We search 10 crystals that contain scandium for an effective electron mass of 0.30 mₑ, allowing 0.03 mₑ. One candidate at a time is calculated with PBEsol in SIESTA 5.4.2. From earlier calculations, the candidates have the following band gaps:

```
candidate     structure  band gap (eV)
LaScO3             Pnma           3.93
YScAl2O6          I-42m           3.00
Sc2InBN4             Cm           0.90
Y4Sc2GaInN8          Cm           0.69
ScAl4Ga2InP8         Pm           1.04
ScInCdO4            R3m           1.23
Sc2AlInO6            R3           3.34
Sc2AlGaIn2N6         Cm           1.86
YScAlGaN4            Cm           1.04
Sc3AlN4           P-43m           2.47
```

Among crystals that contain scandium, a larger band gap mostly goes with a larger effective electron mass, as earlier results show. The search uses this to pick candidates.

The first candidate is Sc3AlN4, with an effective electron mass of 0.51 mₑ. Above the target: the next choice is Sc2AlGaIn2N6, with a smaller band gap of 1.86 eV, giving 0.29 mₑ. This crystal is the one sought, and the search ends.